Search over the strain along [1-100] under uniaxial stress for a target uniaxial stress of FeSe (NiAs type)

Using PBEsol in GPAW, we searched for the strain along [1-100] under uniaxial stress at which the uniaxial stress of FeSe (NiAs type) came to 1.6 GPa, within 0.2 GPa. Calculations could be done only for the settings -1.5, -0.75, +0.75 and +1.5 %, and no values between or beyond these were available.

The first run, at −1.5 %, gave −1.6 GPa. At this point the value was too low. From physics, more stretching needs more tensile stress. Following this, +0.75 % was run next and gave 0.8 GPa. A linear estimate from the last two runs put the target at about +1.50 %. The closest setting available was +1.5 %, and the run there gave 1.6 GPa. The result was within the tolerance, and the search ended here after three runs.